Which of 12 crystals of four elements has a Debye temperature of 416.1 K, within 20.0 K? To answer this, we run SevenNet-l3i5 calculations in SevenNet 0.13.0, one candidate at a time. From earlier calculations, I already know the volume per atom of every candidate:

```
candidate          volume per atom (Å³)
GaCdBiTe (R3m)                    34.99
Mg2SiGeO6 (Cc)                    11.75
TaNb2CN2 (Cm)                     11.24
MgZn2CdO4 (P3m1)                  13.44
MgScInC (P-6m2)                   18.90
VWCN (P3m1)                        9.73
Nb2VCN2 (I4mm)                    10.54
Al4Co2NiIr (Pmm2)                 12.38
AlGa2In2As5 (R3m)                 26.09
ZnCdSi2As4 (I-4)                  23.56
HfVCN (P3m1)                      10.56
CsRbClF (P4mm)                    35.61
```

To choose the next candidate, I rely on earlier results for crystals of four elements: those with a larger volume per atom mostly have a lower Debye temperature.

The search opens with VWCN, which gives 593.5 K. This is above the target, so we pick a crystal with a larger volume per atom next: MgScInC, with a volume per atom of 18.90 Å³. It gives 304.1 K. A straight line through the last two results places the target at a volume per atom of about 15.35 Å³. Of the remaining candidates, MgZn2CdO4 comes closest (13.44 Å³), and it gives 365.8 K. Since the last value is too low, the next candidate is HfVCN, with a smaller volume per atom of 10.56 Å³. We obtain 516.4 K. Drawing a straight line through the last two points, we find the target at a volume per atom of roughly 12.48 Å³. We choose Al4Co2NiIr, whose volume per atom of 12.38 Å³ lies closest, and obtain 413.6 K. The result falls within the tolerance, so this is the crystal the search is after.